It was to be determined at which share of K replaced by Rb the density of K3AuO (Pm-3m) comes to 4.06 g/cm³ within 0.04 g/cm³. Calculations were performed with MACE 0.3.16 at the MACE-MPA-0 level. No runs can be carried out except at 0, 33.3, 66.7 and 100 %.

The first run, at 66.7 %, gave 4.31 g/cm³. The first value lies above the target. To establish which way to proceed, a second run was carried out at 0 %. The result was 3.75 g/cm³. The last two results, joined by a straight line, place the target at about 37 %. At 33.3 %, the nearest setting available, 4.04 g/cm³ was obtained. This lies within the tolerance, and the search is ended.